The question here is what biaxial strain in the (001) plane brings the Fermi velocity of InAu2Pd (P4/mmm) to 7.245 ×10⁵ m/s, within 0.009 ×10⁵ m/s. Runs with PBEsol in Quantum ESPRESSO are used to find it. Within this data set, results can only be looked up at -3, -2, -1 and 0 %.

The search starts at 0 %, where the result is 7.072 ×10⁵ m/s. The first run used a setting at one end of the available range, and its value came out too low. Only settings on one side of it remain, so the next run uses -2 %. It gives 7.156 ×10⁵ m/s. Since the last step did not go far enough, -3 % is tried next, and it gives 7.248 ×10⁵ m/s. This is within the tolerance, and the search ends after three runs. For exactly 7.245 ×10⁵ m/s, interpolation between the runs gives a setting of about -2.97 %.